This search looks for a crystal among 10 crystals of space group Cmcm whose volume per atom comes to 19.68 Å³, to within 0.50 Å³. Each is calculated in turn with PBE in VASP. Mean atomic mass, already available, per candidate:

```
candidate  mean atomic mass (u)
NaPd                       64.7
Sc                         45.0
LiGeN                      31.2
InSb                      118.3
Al6W                       49.4
WSn                       151.3
Be                          9.0
SbS                        76.9
Si2Bi                      88.4
Cu4Sn3                     87.2
```

Guide for the selection: in earlier results for crystals of space group Cmcm, mean atomic masses and volumes per atom mostly rise together.

The first crystal calculated is SbS, with a volume per atom of 23.65 Å³.

Result too high. Next candidate Al6W, mean atomic mass 49.4 u, lower than before. Result 17.08 Å³.

Linear estimate: mean atomic mass near 60.3 u. NaPd, at 64.7 u, is nearest among those left and gives 19.31 Å³.

This crystal meets the target within tolerance. The search stops here.